# GeC (zinc blende): choice of biaxial strain in the (001) plane for a target density

Question: which biaxial strain in the (001) plane brings the density of GeC (zinc blende) to 5.82 g/cm³, within 0.02 g/cm³? Method: PBE in Quantum ESPRESSO. The choice of setting is limited to -2, -1, 0, +1 and +2 %.

Starting at 0 % gives a value of 5.75 g/cm³.

A value that is too low calls for a change of setting. It is known that stretching a crystal usually lowers its density. This points to -1 %. With -1 %, the value is 5.83 g/cm³.

The search ends here, after two runs. The result is within the tolerance.

The setting for exactly 5.82 g/cm³ is about -0.88 %, by interpolation between runs.